# Looking for the right minimum direct gap among crystals that contain aluminium

The task is to find, among 16 crystals that contain aluminium, a crystal whose minimum direct gap is 2.56 eV within 0.10 eV. We use LDA in GPAW 26.7.0 and calculate one candidate after the other. The crystal structures had been relaxed with PBE before these calculations.

Each candidate comes with a known mean atomic mass, shown in this table.

```
candidate       structure  mean atomic mass (u)
Li3AlMo2As2O14        P-1                  27.9
YAl5N6               P3m1                  25.7
Al4Te2SeS              Pm                  59.3
Y3Al3In2N8             Pm                  43.1
LuAlO3                R32                  50.0
AlGa5As5P              Pm                  65.1
ScAlB2N4               Pm                  18.7
Al2GaAs2P              Cm                  50.8
Al3GaAsP3            Pmm2                  39.8
AlGa6InN8           P-42m                  42.0
ScAlGa2N4            P3m1                  33.4
Al3SbAsP             P3m1                  51.4
AlGa2As3             Imm2                  65.2
SrHfAl2O6             R32                  41.6
Al4Sb2AsP           P-42m                  57.2
SrAl2SnO6           P-3m1                  35.6
```

To choose the next candidate, we use a trend seen in earlier results for crystals that contain aluminium: those with a higher mean atomic mass mostly have a smaller minimum direct gap.

1. Starting with Al3GaAsP3, we get a minimum direct gap of 1.46 eV.
2. Too low. Next is YAl5N6, whose mean atomic mass is lower, at 25.7 u. Its result is 2.53 eV.

This lies within the tolerance of the target, so we have found our crystal.